# Finding the pressure that gives ZnO (wurtzite) a target volume per atom

Target: a volume per atom of 10.79 Å³ for ZnO (wurtzite), within 0.08 Å³. I vary the pressure and calculate with LDA, using the unnamed code. The available settings are -2, 0, 0.9, 2.1, 4.5, 9, 22.5 and 30 GPa, and nothing in between.

Starting point 0 GPa. Result: 11.33 Å³. The value so far is too high. Since pressure lowers the volume per atom, I moved to 0.9 GPa, which gave 11.27 Å³. From a straight line through the last two runs: about 8.10 GPa. Next run at 9 GPa, the closest I can use. Result: 10.78 Å³. That meets the target of 10.79 Å³, and I end the search.

For reference, I list the runs above in chronological order.

| pressure (GPa) | volume per atom (Å³) |
|---|---|
| 0 | 11.33 |
| 0.9 | 11.27 |
| 9 | 10.78 |